# Screening crystals of two elements for a target elastic constant C11

Among 9 crystals of two elements, we seek one with an elastic constant C11 of 157 GPa ± 8 GPa, computing candidates in turn with CHGNet 0.3.0 using the chgnet package.

Previously calculated mean nearest-neighbour distances of the candidates are given below.

| candidate | structure | mean nearest-neighbour distance (Å) |
|---|---|---|
| NaH | rock salt | 2.41 |
| LaIn3 | Cu3Au type | 3.39 |
| Be5Pd | F-43m | 2.24 |
| YSb | rock salt | 3.11 |
| SiO2 | P4_2/mnm | 1.78 |
| ZnSe | wurtzite | 2.48 |
| Be5Pt | F-43m | 2.23 |
| ZnS | wurtzite | 2.36 |
| VFe | CsCl type | 2.50 |

The choice is guided by earlier results for crystals of two elements: those with a larger mean nearest-neighbour distance mostly have a lower elastic constant C11.

The calculation begins with SiO2 and yields 302 GPa. This is too high, so a crystal with a larger mean nearest-neighbour distance follows: VFe (2.50 Å), giving 258 GPa. The value is too high. YSb, with a larger mean nearest-neighbour distance (3.11 Å), gives 82 GPa. No untried candidate has a mean nearest-neighbour distance between 2.50 Å and 3.11 Å, the interval implied by the results so far and by the rule guiding the search. The search therefore ends without a match. The closest result is 82 GPa, for YSb.